How to find the biaxial strain in the (0001) plane that gives WMoS4 (P-6m2) a wanted volume per atom

Our question is simple to state: what biaxial strain in the (0001) plane brings the volume per atom of WMoS4 (P-6m2) to 18.90 Å³, to within 0.03 Å³? Calculations with optB88-vdW in SIESTA 5.4.2 will tell us. Runs are available at 0, +0.75, +1.5 and +2.25 % and at no other settings.

The first run, at 0 %, gives 18.44 Å³. A value that is too low can be corrected with some basic physics: stretching a crystal usually gives it more volume. So we move to +0.75 %. This gives 18.66 Å³. A straight line through the last two runs reaches the target at about +1.57 %. The nearest available setting is +1.5 %, which gives 18.88 Å³. That result is close enough to 18.90 Å³, and we can stop.